At which biaxial strain in the (001) plane does the mean nearest-neighbour distance of Sn (I4_1/amd) reach 3.101 Å, within 0.004 Å? Calculations with r2SCAN in the unnamed plane-wave code answer this. Runs could be performed at -1, 0, +1 and +2 % and at no other settings.

The first run, at 0 %, gives 3.044 Å. The value so far was too low. Since stretching a crystal usually moves its atoms apart, the next run moved to +1 %, which gave 3.071 Å. Drawing a straight line through the last two results puts the target near +2.1 %, so the next run is at +2 %, the closest setting available. It gives 3.098 Å. That result is within the tolerance, and no further runs were needed.